### Solution: a crystal among crystals of space group Cmcm that contain silicon with a set maximum zone-centre phonon frequency without LO shift

The task is to find, among 12 crystals of space group Cmcm that contain silicon, one whose maximum zone-centre phonon frequency without LO shift is 322 cm⁻¹ to within 20 cm⁻¹. Each candidate is calculated separately with PBEsol in the unnamed code. The volume per atom of the candidates, from earlier calculations, is as follows.

```
candidate  volume per atom (Å³)
CaSi                       23.0
VSi2                       12.7
YbSi                       21.0
NbSi2                      14.8
ThFe2SiC                   13.7
LaSi                       24.7
LuSi                       19.4
MgSiO3                      8.2
BaSi                       30.0
Si                         21.6
TiSi2                      13.9
MoSi2                      13.5
```

Among crystals of space group Cmcm that contain silicon, a larger volume per atom mostly goes with a lower maximum zone-centre phonon frequency without LO shift, according to earlier results. We use this to choose the next candidate.

First, LuSi is calculated. The result is 372 cm⁻¹.

Since the value is too high, we choose YbSi, whose volume per atom is larger, at 21.0 Å³. Its result is 377 cm⁻¹.

The rule of thumb fails for YbSi, whose result moved away from the target. So the volume per atom is not the whole story. We continue the search. To bring the value down, we pick a crystal whose volume per atom is larger: CaSi, at 23.0 Å³. The result is 382 cm⁻¹.

Contrary to expectation, the result for CaSi lies further from the target. The volume per atom is only a rough guide, and we continue. Since the value is too high, we choose LaSi, whose volume per atom is larger, at 24.7 Å³. Its result is 332 cm⁻¹.

This is the crystal we were looking for, so the search ends here.